Question: which of 10 crystals that contain phosphorus reaches a band gap of 0.302 eV, within 0.040 eV? I compute candidates one by one using LDA in Quantum ESPRESSO. Before these calculations, all structures were relaxed with r2SCAN. Each candidate's mean atomic mass is known in advance. The table gives it.

| candidate | structure | mean atomic mass (u) |
|---|---|---|
| In4As3P | R3m | 89.38 |
| AlSiP | R3m | 28.68 |
| Ga6AsP5 | Cm | 54.01 |
| AlInAsP | P3m1 | 61.92 |
| Ga4As3P | P-43m | 66.83 |
| In3SbP2 | P3m1 | 88.03 |
| OsP2 | Immm | 84.06 |
| AlGa4As2P3 | R3m | 54.86 |
| NbP | I4_1md | 61.94 |
| Nb2AsP | Imm2 | 72.93 |

Within crystals that contain phosphorus, earlier results link a higher mean atomic mass to a smaller band gap in most cases. I let this steer the search.

1. My first run is for In3SbP2. The band gap is 0.000 eV.
2. Since the value falls short, I move to a lower mean atomic mass and choose Nb2AsP (72.93 u). The result is 0.000 eV.
3. Below the target, so the next candidate should have a lower mean atomic mass. AlInAsP, at 61.92 u, gives 0.976 eV.
4. A linear estimate places the target at about 69.52 u in mean atomic mass. Among the remaining crystals, Ga4As3P (66.83 u) is nearest. Its result is 0.553 eV.

Outcome: no match. By my results and the rule guiding the search, the wanted mean atomic mass lies between 66.83 u and 72.93 u. None of the candidates I have not yet tried falls inside those bounds. The closest was Ga4As3P, at 0.553 eV.